Among 11 crystals of space group P-4m2 that contain sulfur, a crystal is sought whose density is 6.2 g/cm³, to within 0.1 g/cm³. For this purpose the density is calculated candidate by candidate with MACE-MPA-0 using MACE 0.3.16. For all candidates the mean atomic mass is known in advance. The values are given in the following table.

| candidate | mean atomic mass (u) |
|---|---|
| Hf3SnS8 | 76 |
| HgPbS2 | 118 |
| ZnHgTeS | 106 |
| Cd2TeS | 96 |
| Zr2HfTiS8 | 55 |
| TlCuS2 | 83 |
| Al2CS | 25 |
| ZrHfS4 | 66 |
| MgPbS2 | 74 |
| Hg2TeS | 140 |
| YTaS4 | 66 |

The choice is guided by a trend seen in earlier results for crystals of space group P-4m2 that contain sulfur: among them, a higher mean atomic mass mostly goes with a higher density.

A value of 5.1 g/cm³ results for Cd2TeS, the first candidate.

This result is too low, so a crystal with a higher mean atomic mass is taken next: HgPbS2, with a mean atomic mass of 118 u. It gives 6.2 g/cm³.

With 6.2 g/cm³, HgPbS2 meets the target of 6.2 g/cm³, after two runs.